## TiSn3S8 (Pm): search over biaxial strain in the (001) plane for a target mean nearest-neighbour distance

Aim of this series: the biaxial strain in the (001) plane giving TiSn3S8 (Pm) a mean nearest-neighbour distance of 2.5263 Å within 0.0010 Å, found from runs with PBE+D3(BJ) in VASP 6.6.1. Only the settings -0.8, 0, +0.8 and +1.6 % were available for runs.

Run 1 was made at 0 % and gave 2.5193 Å. The value so far was too low. Since stretching a crystal usually moves its atoms apart, the next run used +1.6 %, on the side this pointed to, and gave 2.5326 Å.

A linear estimate placed the target at about +0.84 %. The run was made at +0.8 % instead, as the nearest possible setting, and gave 2.5258 Å. This result was close enough to the target of 2.5263 Å, within the tolerance, and the search was finished.